Tuning the electronic permittivity of Cs2LiYCl6 (Fm-3m) through the pressure

The task is to determine the pressure that brings the electronic permittivity of Cs2LiYCl6 (Fm-3m) to 2.990 ± 0.020, by calculations with PBE in the unnamed code. Calculations are available only at 0, 1.5, 3 and 6 GPa.

Run one is made at 0 GPa and gives 2.872. A value too low at the extreme setting leaves settings on one side only. Of these, 3 GPa comes next. Its result is 3.101.

A straight line through the last two runs reaches the target at about 1.5 GPa. The nearest available setting is 1.5 GPa, which gives 2.999. The target was 2.990. This result is within the tolerance, so no further run is needed.